For Ti2O (CdI2 type) we search for the thickness of a film with (10-10) faces that gives a density of states near the Fermi level of 1.03 states/eV per atom within 0.03 states/eV per atom. Each run is an LDA calculation in CP2K. Keep in mind that the geometries were taken from a PBE relaxation done beforehand. Calculations can be done at 7.7, 10.3, 12.9 and 15.5 Å, and at no other setting.

We start at 7.7 Å and get 1.44 states/eV per atom.

With the first run at an end of the range and its value too high, there is just one side left to search. Next in line is 12.9 Å, giving 1.04 states/eV per atom.

This is close enough. The answer is 12.9 Å, with 1.04 states/eV per atom.